**Which of the silver-doped crystals has the change in volume per atom we want**

The goal: among 12 silver-doped crystals, find a change in volume per atom of 6.136 %. Within 0.100 % is fine. The change in volume per atom comes from PBE, run in VASP, candidate by candidate.

We already know the distance to the site's neighbours of each candidate from earlier calculations. Here they are.

```json
[
  {"candidate": "K2MnTe2", "crystal structure": "Ibam", "defect": "Ag-doped, cell of 30 atoms", "mean distance to neighbours (Å)": 2.8730},
  {"candidate": "ZnAl4Cu", "crystal structure": "I422", "defect": "Ag-doped, cell of 24 atoms", "mean distance to neighbours (Å)": 2.7089},
  {"candidate": "NiRuSi4", "crystal structure": "P4/mmm", "defect": "Ag-doped, cell of 24 atoms", "mean distance to neighbours (Å)": 2.5869},
  {"candidate": "Pd", "crystal structure": "fcc", "defect": "Ag-doped, cell of 27 atoms", "mean distance to neighbours (Å)": 2.7973},
  {"candidate": "InHg", "crystal structure": "R-3m", "defect": "Ag-doped, cell of 32 atoms", "mean distance to neighbours (Å)": 3.0714},
  {"candidate": "YNi2", "crystal structure": "cubic Laves", "defect": "Ag-doped, cell of 24 atoms", "mean distance to neighbours (Å)": 2.6359},
  {"candidate": "Fe2CoPt", "crystal structure": "Pmm2", "defect": "Ag-doped, cell of 24 atoms", "mean distance to neighbours (Å)": 2.7657},
  {"candidate": "PtRu5", "crystal structure": "P-6m2", "defect": "Ag-doped, +1.5% biaxial strain in the (0001) plane, cell of 24 atoms", "mean distance to neighbours (Å)": 2.7535},
  {"candidate": "SrZrGa4Pd4", "crystal structure": "P4mm", "defect": "Ag-doped, cell of 30 atoms", "mean distance to neighbours (Å)": 2.6926},
  {"candidate": "LiIn2Ru", "crystal structure": "Heusler", "defect": "Ag-doped, cell of 32 atoms", "mean distance to neighbours (Å)": 2.8033},
  {"candidate": "SiO2", "crystal structure": "P4_2/mnm", "defect": "Ag-doped, cell of 24 atoms", "mean distance to neighbours (Å)": 2.0085},
  {"candidate": "RbHfCuN2", "crystal structure": "P-4m2", "defect": "Ag-doped, cell of 30 atoms", "mean distance to neighbours (Å)": 2.2660}
]
```

We look at earlier results for silver-doped crystals. Those with a larger distance to the site's neighbours mostly show a smaller change in volume per atom. So we choose with that in mind. The first run is Ag-doped Fe2CoPt, and it gives 0.476 %. Below target. Next is Ag-doped RbHfCuN2, whose distance to the site's neighbours is smaller, at 2.2660 Å. We get 1.775 %. Too low. So next we want a smaller distance to the site's neighbours. That's Ag-doped SiO2, at 2.0085 Å. It gives 6.107 %. This crystal fits. The search ends here.